This exercise looks for a formation energy of -1.74 eV/atom, within 0.05 eV/atom, among 9 crystals that contain arsenic. Candidates are run one after the other with PBE+U in VASP.

The following table gives the volume per atom of the candidates, taken from earlier calculations.

```
candidate              volume per atom (Å³)
Ni2AsP2O10 (P2_1/m)                    12.2
MnZn2As2O9 (I4cm)                      14.9
EuTl3Sb2As (P6_3/mmc)                  35.2
CsFeAs3O9 (P-6c2)                      17.1
KCrAsO4 (Pna2_1)                       16.4
Mn2As3O10 (P2_1/m)                     14.0
NaNiAs3O9 (P-6c2)                      14.9
CaNi2As2O8 (R-3)                       12.0
GdAuAs2 (Cmce)                         21.1
```

Among crystals that contain arsenic, a larger volume per atom has mostly gone with a higher formation energy in earlier results. The search uses this to choose candidates. The search begins with KCrAsO4, which gives -1.97 eV/atom. Since the value is below the target, the next choice is CsFeAs3O9, whose volume per atom is larger at 17.1 Å³. The result is -1.71 eV/atom. The search ends with this crystal, which meets the target after two runs.